Find, with PET-OMAD-S in UPET, the biaxial strain in the (001) plane that gives KLiTe (P4/nmm) a volume per atom of 28.51 Å³ within 0.07 Å³. Runs are possible only at -1.5, 0, +1.5 and +3 %.

The run at +1.5 % comes out at 29.51 Å³. Value too high. Since stretching a crystal usually gives it more volume, next: 0 %, giving 29.02 Å³. The last two runs, joined by a straight line, point to about -1.6 %. At -1.5 %, the closest available, the result is 28.55 Å³. The result is close enough to 28.51 Å³, so the search is complete after three runs.

The table lists every run above in order of execution.

| strain (%) | volume per atom (Å³) |
|---|---|
| 1.5 | 29.51 |
| 0 | 29.02 |
| -1.5 | 28.55 |